### Picking one of the point defects in crystals that contain ruthenium by its substitution energy

The task is to find, among 10 point defects in crystals that contain ruthenium, a crystal whose substitution energy is 3.7 eV within 0.1 eV. The calculations use HSE06 in the unnamed plane-wave code. They are done one candidate at a time.

The following table lists the distance to the site's neighbours of the candidates. All values come from earlier calculations.

| candidate | crystal structure | defect | mean distance to neighbours (Å) |
|---|---|---|---|
| RuSi | CsCl type | Mn-doped, cell of 32 atoms | 2.44 |
| LiRuBi2O6 | P2_1/c | Sn-doped, cell of 40 atoms | 2.35 |
| SrRuTeO6 | P312 | N-doped, cell of 27 atoms | 1.91 |
| Ru | hcp | Lu-doped, cell of 36 atoms | 2.75 |
| Mg2Ga3Ru | R-3m | Zn-doped, cell of 24 atoms | 2.81 |
| MnRu2Sb | Heusler | Co-doped, cell of 32 atoms | 2.67 |
| CaRu4Sn6 | I-42m | Ga-doped, cell of 33 atoms | 2.65 |
| Sr2RuO4 | I4/mmm | N-doped, cell of 35 atoms | 1.66 |
| TiRu | CsCl type | Fe-doped, cell of 32 atoms | 2.62 |
| NbRu3 | Cu3Au type | Hf-doped, cell of 32 atoms | 2.77 |

Earlier results on point defects in crystals that contain ruthenium help here. Where the distance to the site's neighbours is larger, the substitution energy is mostly lower. The next candidate is chosen on this basis.

The search begins with Mn-doped RuSi, which gives 2.3 eV. The result is too low. N-doped SrRuTeO6 has a smaller distance to the site's neighbours, namely 1.91 Å. It comes out at 3.7 eV. This crystal is the one sought. The search took two runs.